### Adjusting strain along [110] under uniaxial stress to obtain a given volume per atom for CdTe (zinc blende)

Calculations with PBEsol, run in Quantum ESPRESSO 7.5, are used to locate the strain along [110] under uniaxial stress at which the volume per atom of CdTe (zinc blende) comes to 34.374 Å³, with a tolerance of 0.010 Å³. Calculations are available at 0, +0.8, +1.6 and +2.4 % and at no other settings.

A first calculation is made at 0 % and returns 34.206 Å³. It is known that stretching a crystal usually gives it more volume. Given a value that is too low, the search turns to +1.6 %, where the result is 34.370 Å³. That is close enough to the target of 34.374 Å³, so no further run is needed.